We want to find the biaxial strain in the (110) plane at which MgIn (P4/mmm) has a mean nearest-neighbour distance of 3.1765 Å, to within 0.0030 Å, using AM05 in SIESTA. The calculations can only be carried out at -2, -1, 0, +1 and +2 %, so the answer has to come from among these settings.

The first run, at +1 %, gives 3.1680 Å. Our current value is too low. Physics points the way here: stretching a crystal usually moves its atoms apart. Following that, we moved to +2 % and obtained 3.1751 Å. The result is within the tolerance, which completes the search after two runs.